Finding the biaxial strain in the (001) plane that gives Cr3WO12 (Pm) the wanted mean nearest-neighbour distance

The question addressed here is at which biaxial strain in the (001) plane the mean nearest-neighbour distance of Cr3WO12 (Pm) reaches 1.6966 Å, within 0.0005 Å, and calculations with VASP 6.6.1 at the rev-vdW-DF2 level are used to answer it. Only the settings 0, +1.2, +2.4 and +3.6 % are accessible to the calculations, which restricts the comparison to these points.

Starting at 0 %, one obtains 1.6873 Å. The result so far was too low, and since stretching a crystal usually moves its atoms apart, the next run used +1.2 %, which gave 1.6903 Å.

The last two results, joined by a straight line, point to a setting of about +3.7 %. The nearest one, +3.6 %, gives 1.6966 Å. This value is within the tolerance of the target, so no further runs were needed, and the search was complete after three runs.

The runs described above are collected in the following table in the order in which they were carried out.

\begin{tabular}{lr}
\hline
strain (\%) & mean nearest-neighbour distance (Å) \\
\hline
0 & 1.6873 \\
1.2 & 1.6903 \\
3.6 & 1.6966 \\
\hline
\end{tabular}